Let's find which of 12 crystals that contain oxygen reaches a bulk modulus of 201.4 GPa, within 7.0 GPa. The bulk modulus of each candidate comes from PBE in the unnamed plane-wave code, one at a time. So before starting, here is the volume per atom of each candidate, as found in earlier calculations.

| candidate | volume per atom (Å³) |
|---|---|
| Hf3NbO8 (P4/mmm) | 10.89 |
| ZrHfSi2O8 (C222) | 11.62 |
| NaLiAg2O2 (C2/c) | 14.79 |
| WO3 (ReO3 type) | 14.00 |
| ZrHfTiGeO8 (I-4) | 10.81 |
| MoTeO6 (P4mm) | 14.03 |
| ZnCd3O4 (P-43m) | 15.62 |
| Hf2SiSnO8 (Imm2) | 11.56 |
| KLaHf2O6 (Fm-3m) | 14.20 |
| Ce2SiSnO8 (I-4m2) | 14.28 |
| Li2SiO3 (Cmc2_1) | 10.12 |
| ZrTiPb2O6 (P4mm) | 14.33 |

For crystals that contain oxygen, the volume per atom and the bulk modulus have mostly moved in opposite directions in earlier results: a larger volume per atom, a lower bulk modulus. That tells us where to look next.

First we calculate ZrTiPb2O6. The result is 70.2 GPa. We're under the target, so the next candidate should have a smaller volume per atom. Hf3NbO8 has 10.89 Å³, and it comes out at 249.4 GPa. A linear estimate from the last two results points to a volume per atom of roughly 11.81 Å³. So we take ZrHfSi2O8, whose volume per atom is 11.62 Å³, and get 190.5 GPa. Fitting a straight line through the last two results gives a volume per atom near 11.48 Å³. We pick Hf2SiSnO8, at 11.56 Å³, the nearest one left, and get 198.4 GPa. This is close enough to the target of 201.4 GPa, so the search can stop with this crystal.